The question is which biaxial strain in the plane normal to [001] brings the volume per atom of PtSe2 (2H-MoS2 type) to 20.84 Å³ within 0.06 Å³. It is answered by runs with PBE+D3(BJ) in the unnamed code. Results can be obtained at -2.14, -0.55, 0 and +2.09 % only.

The first run, at 0 %, gives 20.18 Å³. So far the value is too low. It is known that stretching a crystal usually gives it more volume. This points to +2.09 % as the next setting. The result is 20.83 Å³. This matches the target of 20.84 Å³ within the tolerance. The search stops here.